Si2Sn (C2/m): adjusting share of Sn replaced by As to obtain a required lattice parameter a

At which share of Sn replaced by As does the lattice parameter a of Si2Sn (C2/m) reach 17.4800 Å, within 0.0200 Å? This is determined here through PET-OMAD-S calculations in UPET 0.3.1. Calculations are available only at the following settings: 0, 8.33, 12.5 and 25 %.

The run at 12.5 % returns 17.6535 Å. The first value lies above the target. To determine which way to proceed, a second calculation is made at 8.33 %, giving 17.7105 Å. A straight line through the last two runs reaches the target at about 25.2 %. The nearest available setting, 25 %, gives 17.4836 Å. This meets the target within the tolerance. The search concludes after three runs.